### Identification of a crystal with a prescribed work function among films with (100) faces

Among 15 films with (100) faces, a crystal with a work function of 4.4 eV within 0.1 eV is sought. The candidates are calculated one after another with LDA in VASP. The following table lists the candidates together with their mean nearest-neighbour distance, taken from earlier calculations.

| candidate | crystal structure | film | mean nearest-neighbour distance (Å) |
|---|---|---|---|
| TiWO4(100) | I-4m2 | 7.7 Å | 1.88 |
| Ca2CuCl2O2(100) | I4/mmm | 5.7 Å | 2.26 |
| TiNiGe(100) | Pnma | 9.2 Å | 2.33 |
| ZrVSi2(100) | Pmn2_1 | 7.3 Å | 2.44 |
| CoNi2Si6(100) | Immm | 7.5 Å | 2.29 |
| VO2(100) | P4_2/mnm | 9.1 Å | 1.82 |
| Pt2IrRuSi4(100) | – | 7 Å, Ru at the surface | 2.33 |
| NiGe(100) | Pnma | 7.9 Å | 2.33 |
| NiPtSi2(100) | Pmn2_1 | 7.0 Å | 2.29 |
| Sc2Ni2Sn(100) | P4/mbm | 3.5 Å | 2.44 |
| SrSi(100) | Cmcm | 4.7 Å | 2.70 |
| PdPtSi2(100) | Pmn2_1 | 5.3 Å | 2.37 |
| Pd2GeSn(100) | Pmn2_1 | 7.1 Å | 2.50 |
| TiNb2Al9(100) | C2/m | 13.6 Å | 2.66 |
| TaNbSb2(100) | Imm2 | 5.5 Å | 2.78 |

The choice of candidates was guided by earlier results for films with (100) faces, according to which those with a larger mean nearest-neighbour distance mostly show a smaller work function.

1. The first candidate is PdPtSi2(100), for which a work function of 5.0 eV is obtained.
2. To lower the result, a crystal with a larger mean nearest-neighbour distance is selected: Pd2GeSn(100) (2.50 Å). Its calculation yields 4.7 eV.
3. From a straight line through the last two points, the target is expected near a mean nearest-neighbour distance of 2.63 Å. Among those remaining, TiNb2Al9(100) (2.66 Å) is nearest, and its calculation gives 4.5 eV.

This crystal meets the target within the tolerance and is thus the one being looked for.